### GaCuS2 (I-42d): density as controlled by biaxial strain in the (110) plane

The aim is to find the biaxial strain in the (110) plane at which GaCuS2 (I-42d) has a density of 4.55 g/cm³ (tolerance 0.01 g/cm³). Calculations were run with PBEsol in VASP. The available settings are limited to -3.6, -2.4, -1.2 and 0 %.

A first calculation at 0 % returns 4.48 g/cm³.

It is known that stretching a crystal usually lowers its density. As the value at this point was too low, -2.4 % was chosen next and returned 4.61 g/cm³.

On a straight-line estimate the target falls at about -1.3 %, so the next run is at the nearest setting, -1.2 %. It gives 4.55 g/cm³.

That lies close enough to 4.55 g/cm³, and the search stops after three runs.